We want the biaxial strain in the (001) plane at which the band gap of CsCaF3 (cubic perovskite) reaches 6.731 eV, within 0.010 eV. PBE calculations in CP2K answer this. Our data set gives results at 0, +1, +2 and +3 % only.

We start at 0 %. The result is 6.824 eV.
The first run used a setting at one end of the range and gave a value that is too high. Only settings on one side remain. The next run therefore uses +2 %, which gives 6.626 eV.
We draw a straight line through the last two results. It hits the target near +0.9 %. We run at +1 %, the closest setting, and get 6.726 eV.
This meets the target of 6.731 eV. The search ends.

Each run from the steps above has one row in the table. The rows follow the order of the runs.

| strain (%) | band gap (eV) |
|---|---|
| 0 | 6.824 |
| 2 | 6.626 |
| 1 | 6.726 |